The question is at which biaxial strain in the (100) plane the volume per atom of AlGa4InAs2P4 (Cm) reaches 22.49 Å³, within 0.06 Å³. We answer it with GFN1-xTB calculations in tblite 0.8.0. Keep in mind that the calculations are available at -2, -1, 0, +1 and +2 % and at no other settings.

The first run, at 0 %, gives 22.92 Å³.

The current value is too high, and stretching a crystal usually gives it more volume. This points to -1 % as the next setting. The run gives 22.61 Å³.

Since the last step moved toward the target without reaching it, we go further, to -2 %, and obtain 22.29 Å³.

No setting meets the tolerance. The target of 22.49 Å³ lies between the results for -2 % and -1 %, which are neighbours among the available settings, but neither is close enough. The closest is -1 %, at 22.61 Å³. A straight line between the two results reaches the target at about -1.4 %.